To find which of 12 crystals of four elements reaches a net spin moment per atom of 1.243 μB within 0.040 μB, the candidates are calculated one by one with RPBE in VASP 6.6.1. Before these calculations, all structures were relaxed with PBE. For each candidate, the density of states near the Fermi level is already known from earlier calculations and is given in the following table.

```json
[
  {"candidate": "BaSrRu2O6", "structure": "I-42m", "DOS within 0.2 eV of the Fermi level (states/eV per atom)": 0.41},
  {"candidate": "NaLaRu2O6", "structure": "I-42m", "DOS within 0.2 eV of the Fermi level (states/eV per atom)": 0.52},
  {"candidate": "SrCaRu2O6", "structure": "I-42m", "DOS within 0.2 eV of the Fermi level (states/eV per atom)": 0.44},
  {"candidate": "MnFeCo2Ni4", "structure": "P-4m2", "DOS within 0.2 eV of the Fermi level (states/eV per atom)": 0.91},
  {"candidate": "CrCd2FePt2", "structure": "R3m", "DOS within 0.2 eV of the Fermi level (states/eV per atom)": 0.72},
  {"candidate": "Sr2ZrRuO6", "structure": "C2/m", "DOS within 0.2 eV of the Fermi level (states/eV per atom)": 0.28},
  {"candidate": "SrCaCo2O4", "structure": "I4/mmm", "DOS within 0.2 eV of the Fermi level (states/eV per atom)": 0.71},
  {"candidate": "HfFe5Ge2Sn2", "structure": "Cm", "DOS within 0.2 eV of the Fermi level (states/eV per atom)": 0.68},
  {"candidate": "HfCoNiSi2", "structure": "I-4m2", "DOS within 0.2 eV of the Fermi level (states/eV per atom)": 0.56},
  {"candidate": "Nb3Ga2Fe3C2", "structure": "P-4m2", "DOS within 0.2 eV of the Fermi level (states/eV per atom)": 0.70},
  {"candidate": "Ba2TiTaO6", "structure": "P4/mmm", "DOS within 0.2 eV of the Fermi level (states/eV per atom)": 0.25},
  {"candidate": "MnFeNi4Pt2", "structure": "C2/m", "DOS within 0.2 eV of the Fermi level (states/eV per atom)": 0.71}
]
```

As earlier results for crystals of four elements show, those with a higher density of states near the Fermi level tend to have a larger net spin moment per atom, which serves as a guide in choosing candidates. With Ba2TiTaO6 as the first candidate, the result is 0.041 μB. The result is too low, so the next candidate should have a higher density of states near the Fermi level: CrCd2FePt2, at 0.72 states/eV per atom, which gives 1.246 μB. Since the result is close enough to the target of 1.243 μB, this is the crystal sought, found after two runs.